The mean nearest-neighbour distance of Cd5Se2S3 (R3m) as a function of strain along [0001] under uniaxial stress

Calculations with PBEsol, run in VASP 6.6.1, are used to locate the strain along [0001] under uniaxial stress at which the mean nearest-neighbour distance of Cd5Se2S3 (R3m) comes to 2.551 Å, with a tolerance of 0.001 Å. Calculations are available at -0.75, 0, +0.75 and +1.5 % and at no other settings.

We begin at 0 %, where the calculation yields 2.555 Å.

So far the result is too high. It is known that stretching a crystal usually moves its atoms apart, and this points the search toward -0.75 %. The value there is 2.551 Å. The target of 2.551 Å is thereby met within the tolerance, after two runs in all.